Using VASP with AM05, we looked for the biaxial strain in the (10-10) plane at which NaSnP (P6_3mc) attains a band gap of 0.589 eV, accepting results within 0.005 eV. Runs are available at 0, +1, +2 and +3 % and at no other settings.

Beginning at 0 %, we find 0.616 eV.

Because the first run was already at a limit of the range and came out too high, the remaining choices all fall on one side. +2 % was next in line and produced 0.556 eV.

A straight line through the last two runs reaches the target at about +0.9 %. The nearest available setting is +1 %, which gives 0.586 eV.

This is within the tolerance of the target value, so the search ends here after three runs.